The aim is a band gap of 0.20 eV for WSe3 (P-42_1m), with a tolerance of 0.01 eV. The required biaxial strain in the (001) plane is located by a series of r2SCAN calculations in VASP. Prior to these calculations, the structures were relaxed with PBE+D3(BJ). The settings considered here are restricted to -0.8, 0, +0.8 and +1.6 %.

The search is begun at +1.6 %, where 0.32 eV is found. Since the result at the outermost setting already exceeded the target, only settings on one side were left. The calculation was then repeated with 0 %, which gave 0.23 eV. A linear estimate from the last two runs places the target near -0.53 %. The closest setting available is -0.8 %, and it yields 0.19 eV. The result is therefore sufficiently close to the target of 0.20 eV, and no further runs were needed.